A search among crystals of two elements for a given effective electron mass

Which of 9 crystals of two elements has an effective electron mass of 0.10 mₑ, within 0.01 mₑ? The effective electron mass is calculated for one candidate at a time with PBEsol in FLEUR. The structures were not relaxed with the method used here. They were relaxed with r2SCAN first. Earlier calculations give the band gap for each candidate. They are listed below.

| candidate | structure | band gap (eV) |
|---|---|---|
| Li3Sb | P6_3/mmc | 0.451 |
| Na3Sb | P6_3/mmc | 0.405 |
| InF3 | R-3c | 4.151 |
| K3Sb | P6_3/mmc | 0.395 |
| Rb2Te | antifluorite | 1.831 |
| GaAs | zinc blende | 0.398 |
| ZnO | P4_2/mnm | 0.717 |
| KI | rock salt | 3.791 |
| CsF | rock salt | 5.289 |

For crystals of two elements, earlier results link band gap and effective electron mass. A larger band gap usually comes with a larger effective electron mass. The next candidate is chosen on this basis.

The search starts with InF3. The result is 0.49 mₑ. The value is too high. So the next pick is K3Sb, whose band gap is smaller, at 0.395 eV. It gives 0.10 mₑ. This crystal matches the target. The search ends after two runs.